## AlN (wurtzite): adjusting biaxial strain in the (10-10) plane to obtain a required minimum direct gap

This brief records a search for the biaxial strain in the (10-10) plane that brings the minimum direct gap of AlN (wurtzite) to 4.194 eV, to within 0.009 eV, using PBEsol as implemented in VASP. The admissible settings are limited to -3.6, -2.4, -1.2 and 0 %.

A first calculation is made at 0 %, with the result 4.112 eV.

An extreme setting was used for the first run, and the resulting value fell short of the target. The remaining settings all lie on one side of it. Of these, -1.2 % came next and gave 4.192 eV.

The value is sufficiently close to the target of 4.194 eV, and the search is complete after two runs.